Among 13 sheets that contain tellurium, the one with a minimum direct gap of 0.425 eV, within 0.040 eV, is sought. The minimum direct gap is calculated with PBE+D3(BJ) in GPAW for one candidate at a time.

The following table lists the mean nearest-neighbour distance of every candidate, as known from earlier calculations.

| candidate | form | mean nearest-neighbour distance (Å) |
|---|---|---|
| Ga5InTe5Se | single layer | 2.5788 |
| Bi4Te2Se3S | single layer | 2.9214 |
| MoTe2 | turned 180°, Te over Te | 2.7124 |
| In6Te2Se3S | single layer | 2.6597 |
| Pt4Te2Se3S3 | single layer | 2.4906 |
| In2TeSe | parallel, Se over a hollow | 2.7469 |
| Al2TeSe | single layer | 2.5507 |
| ZnPbTe2 | 3 layers | 2.7587 |
| Bi2Te3 | 3 layers | 3.0952 |
| As2Te3 | 2 layers | 2.7383 |
| Mo3TeSe4S | 2 layers | 2.5040 |
| Sc2Te2Se | single layer | 2.7709 |
| BiSbTe2Se | turned 180°, Te over Sb | 3.0067 |

Candidates are selected using a trend found in earlier results for sheets that contain tellurium: those with a larger mean nearest-neighbour distance mostly have a smaller minimum direct gap. The first candidate is MoTe2, for which a minimum direct gap of 1.204 eV is obtained. This result is above the target, so a crystal with a larger mean nearest-neighbour distance is taken next: BiSbTe2Se, whose mean nearest-neighbour distance is 3.0067 Å. It gives 0.549 eV. A linear estimate from the last two results places the target near a mean nearest-neighbour distance of 3.0624 Å. The closest remaining candidate is Bi2Te3, at 3.0952 Å, which yields 0.452 eV. For Bi2Te3, the calculated value of 0.452 eV is sufficiently close to the target, so no further candidates are needed.